At what share of S replaced by Se does GeSnS2 (P2_1/c) reach a lattice parameter a of 7.873 Å, to within 0.020 Å? Calculations with r2SCAN+rVV10 in VASP 6.6.1 answer this. The set of possible runs is fixed: 0, 12.5, 50, 87.5 and 100 %.

At 0 %, the first value obtained is 7.546 Å. The first run used the setting at one end of the range, and its value came out too low. That leaves only the settings on one side, so 50 % is tried next. It gives 7.729 Å.

A linear estimate from the last two runs gives about 89 %. The nearest setting we can use is 87.5 %, and it yields 7.877 Å. That is close enough to the target of 7.873 Å, and the search stops after three runs.